For SiSn (wurtzite), we look for the biaxial strain in the (0001) plane that gives a minimum direct gap of 1.127 eV within 0.030 eV. The minimum direct gap is calculated with B3PW91, using PySCF. Before these calculations, the structures had been relaxed with r2SCAN, which is a different method. The available settings are 0, +1, +2 and +3 %. Values between them cannot be run.

Starting at 0 %, the calculation gives 1.204 eV. The result of the first run, made at the edge of the range of settings, was above the target. This leaves settings on one side only. Of these, +1 % is run next, with the result 1.031 eV. Settings 0 % and +1 % bracket the target of 1.127 eV, yet both results lie outside the tolerance, and no setting exists between them. The best available result is therefore 1.204 eV, obtained with 0 %. Drawing a straight line between the two results gives about +0.4 % as the point where the target would be reached.